At what biaxial strain in the (010) plane does the mean nearest-neighbour distance of GaIn4Sb4P (Cm) reach 2.701 Å, within 0.002 Å? Calculations with PBE in Quantum ESPRESSO are used to answer this. Calculations are available at the following settings only: -2, -1, 0, +1 and +2 %.

Starting at 0 %, one obtains 2.688 Å. The search has so far produced a value that is too low. Because stretching a crystal usually moves its atoms apart, it proceeds to +2 %, where the result is 2.715 Å. From the last two runs, a linear estimate puts the target at about +1.0 %. At +1 %, the nearest setting to this, the result is 2.701 Å. That result lies within the tolerance, and the search is complete.